### Which of the crystals of space group P-4m2 meets a target band gap?

This study searches 14 crystals of space group P-4m2 for a band gap of 1.16 eV within 0.10 eV. Each candidate is evaluated in turn with LDA as implemented in ABINIT 10.8.3. All structures had been optimised with PBEsol before the present calculations.

The candidates and their known values of the mean atomic mass are given in the following table.

| candidate | mean atomic mass (u) |
|---|---|
| Cd4Te3Se | 113.93 |
| GaInP2 | 61.62 |
| NbVO4 | 34.64 |
| MgSnO2 | 43.75 |
| InAlN2 | 42.45 |
| GaAlP2 | 39.66 |
| GaAlAs2 | 61.64 |
| AlBN2 | 16.45 |
| GaAlSb2 | 85.06 |
| Cd4Se3S | 89.83 |
| Hg4Se3S | 133.92 |
| MgZnO2 | 30.42 |
| Hg4Te3Se | 158.02 |
| GaAlN2 | 31.18 |

In the case of crystals of space group P-4m2, earlier work shows that a higher mean atomic mass is largely associated with a smaller band gap, and the search is steered accordingly. Cd4Te3Se is calculated first and gives 0.37 eV. The result is below the target, so GaAlSb2, with a lower mean atomic mass of 85.06 u, is calculated next and gives 0.35 eV. GaAlSb2 does not follow the expected trend, as its result lies further from the target. Evidently the mean atomic mass is not decisive on its own, and further candidates are calculated. With the value too low, a lower mean atomic mass is sought, and InAlN2 (42.45 u) is selected. It returns 1.19 eV. The result agrees with 1.16 eV within the tolerance, so this crystal is the one sought.